## Matching a specified shear modulus among crystals of space group P4/mmm

This search determines which of 11 crystals of space group P4/mmm reaches a shear modulus of 72.20 GPa within 2.00 GPa. The shear modulus is obtained with PET-OMat-S in UPET, for one candidate per run. The mean nearest-neighbour distance of each candidate, known from earlier calculations, is listed below.

| candidate | mean nearest-neighbour distance (Å) |
|---|---|
| Ta3NbMo4 | 2.798 |
| TiAl5Ir | 2.600 |
| YCd4BiO4 | 2.358 |
| In4NiAg | 2.745 |
| TiGa2Ag | 2.822 |
| La2CdCu | 3.234 |
| MnSi2 | 2.350 |
| Ti2CrAl12Mo | 2.696 |
| Ti2AlCo | 2.640 |
| AgSb | 3.178 |
| VPb2AsO6 | 2.116 |

For crystals of space group P4/mmm, earlier results indicate that mean nearest-neighbour distance and shear modulus mostly move in opposite directions: a larger mean nearest-neighbour distance goes with a lower shear modulus. This relation is used to select candidates.

The search begins with TiAl5Ir, which gives 64.20 GPa.

Below target. Selecting a smaller mean nearest-neighbour distance: YCd4BiO4, mean nearest-neighbour distance 2.358 Å, result 23.15 GPa.

YCd4BiO4 moves the result in the wrong direction. The rule based on mean nearest-neighbour distance does not hold in this case, and the search is continued. To raise the result, VPb2AsO6 is chosen, whose mean nearest-neighbour distance is smaller (2.116 Å). Its value is 73.46 GPa.

The search is complete: the crystal sought has been identified after three runs.